The task is to find the biaxial strain in the (11-20) plane at which the density of TaWSe3S (P3m1) reaches 8.55 g/cm³, within 0.02 g/cm³. rVV10 calculations in the unnamed code provide the answer. The setup permits calculations at -3.6, -2.4, -1.2 and 0 % and at no other settings.

We start at -3.6 % and obtain 8.71 g/cm³. The current result is too high, and stretching a crystal usually lowers its density. The search therefore tries -2.4 % next and obtains 8.56 g/cm³. This is close enough to 8.55 g/cm³ to meet the tolerance, so no further runs follow.